At which strain along [001] under uniaxial stress does the mean nearest-neighbour distance of Pb3SeS2 (I4/mmm) reach 2.9545 Å, within 0.0010 Å? We answer this with PBEsol calculations in the unnamed code. The settings you can choose from are 0, +0.5, +1 and +1.5 %, and nothing in between can be run.

The first run, at +1.5 %, gives 2.9697 Å. The current value is too high. We know that stretching a crystal usually moves its atoms apart. That points to +1 % as the next setting, and it gives 2.9623 Å.

From a straight line through the last two points, the target should lie near +0.47 %. The closest setting we can use is +0.5 %, and there the result is 2.9546 Å. The result is within the tolerance, and the search is finished after three runs.